The task is to find, among 9 crystals of space group I-42m, a crystal with a minimum direct gap of 0.662 eV, within 0.100 eV. Each candidate is calculated in turn with WC in GPAW 26.7.0. Structural relaxation was done in a separate step with PBEsol, ahead of these calculations. Below, each candidate is listed with its mean atomic mass, which we already know.

```
candidate   mean atomic mass (u)
Zr3GeO8                       40
AlGa2InAs4                    73
Li3PO4                        14
GeSn3O8                       46
ZrHf3S8                       74
Li3VO4                        17
Hf3SnS8                       76
Al4Sb2AsP                     57
B4Sb2AsP                      49
```

Earlier results for crystals of space group I-42m show that those with a higher mean atomic mass mostly have a smaller minimum direct gap. We use this to guide the choice.

For GeSn3O8, the first candidate, we obtain 0.894 eV.

That is too high, so the next candidate should have a higher mean atomic mass: B4Sb2AsP, with 49 u. It gives 0.819 eV.

We need to come down, so we try a higher mean atomic mass: AlGa2InAs4 at 73 u, which gives 0.463 eV.

Drawing a straight line through the two latest results suggests a mean atomic mass of about 60 u. The closest remaining candidate is Al4Sb2AsP (57 u), which gives 0.612 eV.

This is close enough, so the search ends with this crystal after four runs.